One candidate at a time, LDA calculations in Quantum ESPRESSO 7.5 are used to find which of 15 crystals that contain titanium reaches a formation energy of -0.625 eV/atom, to within 0.100 eV/atom. From earlier calculations, the volume per atom is available for every candidate. These values are tabulated below.

```
candidate           volume per atom (Å³)
SrTiO3 (P4mm)                       11.4
Ti3AlCu2 (Pmmn)                     14.0
ZrTiMo2N4 (Pmm2)                     9.9
TiFe8Mo3 (P3m1)                     11.4
Ti2N (rutile)                       11.8
TiSi (Cmcm)                         14.2
Sr2ZrTiO6 (P4mm)                    12.7
TiNbO4 (P-4m2)                       9.7
Ti3Au (Pm-3n)                       15.5
Ti4NbN5 (R-3m)                       9.3
Ti2Ni2SiGe (R3m)                    13.9
TiNb2SiC4 (P3m1)                    12.4
Ti3Al6CuPt2 (Imm2)                  14.4
TiSi (zinc blende)                  22.7
Ti3VSi8 (Amm2)                      13.3
```

Previous results show that, for crystals that contain titanium, the volumes per atom and formation energies mostly rise together: a larger volume per atom goes with a higher formation energy. The choice was made accordingly. Starting with TiSi (zinc blende), a formation energy of 0.695 eV/atom is obtained. This is too high, so a crystal with a smaller volume per atom is taken next: Ti3Au, with 15.5 Å³. It gives -0.445 eV/atom. The target corresponds, by a straight line through the two latest results, to a volume per atom of about 14.4 Å³. Ti3Al6CuPt2 is closest at 14.4 Å³. It gives -0.626 eV/atom. With this result the search ends, since this crystal is the one being looked for.